# Biaxial strain in the (10-10) plane as a handle on the refractive index of KNbO3 (R3m)

We look for the biaxial strain in the (10-10) plane that gives KNbO3 (R3m) a refractive index of 2.33, within 0.01, using PBEsol calculations in VASP. For this exercise, the available settings are limited to -2, -1, 0, +1 and +2 %.

A first calculation at 0 % yields 2.36. At this point the result is too high, but one run cannot show the direction. A second run at -2 % yields 2.38. Taking a straight line through the last two points, the target falls at about +3.0 %. Running at the nearest setting, +2 %, gives 2.29. With the target between the values at 0 % and +2 %, a run at +1 %, which lies between them, gives 2.33. Since this is within the tolerance, no further runs are needed. In total the search took four runs.